**Finding a crystal with a given density among crystals of space group R-3m that contain nitrogen**

Which of 11 crystals of space group R-3m that contain nitrogen has a density of 6.1 g/cm³, within 0.2 g/cm³? We calculate the density one candidate at a time with PET-OMAD-S in UPET.

Each candidate's mean atomic mass is known beforehand and given below.

```
candidate  mean atomic mass (u)
In2CN                      63.9
V2N                        38.6
HfTiN2                     63.6
YScIn2N4                   52.4
Zr2Nb3N5                   53.1
Hf2Nb3N5                   70.6
Ti2Nb3N5                   44.4
LaYN2                      64.0
Sc3AlN4                    27.2
NaTaN2                     58.0
Sc2InBN4                   33.9
```

Guiding the search is a trend seen earlier in crystals of space group R-3m that contain nitrogen, whose members with a higher mean atomic mass mostly show a higher density.

Starting from Ti2Nb3N5, the calculated density is 7.4 g/cm³. Above target, so we choose a lower mean atomic mass. Sc2InBN4 (33.9 u) gives 5.6 g/cm³. The linear estimate from the last two results is a mean atomic mass of about 36.8 u. V2N, with 38.6 u, is nearest among those left and gives 6.2 g/cm³. The search is therefore over: this crystal meets 6.1 g/cm³.